# Search over strain along [11-20] under uniaxial stress for a chosen density in GaInN2 (P3m1)

The density of GaInN2 (P3m1) is to be brought to 6.43 g/cm³ (tolerance 0.01 g/cm³) by varying the strain along [11-20] under uniaxial stress. Each run uses PBE+D3 in SIESTA 5.4.2. Runs can be set up at -3, -2, -1 and 0 %. Intermediate settings are not possible.

Starting at −2 %, the result is 6.40 g/cm³. The value is too low. Stretching a crystal usually lowers its density, so the search moves to −3 %, which gives 6.43 g/cm³. The target was 6.43 g/cm³, and this result is within tolerance. Done.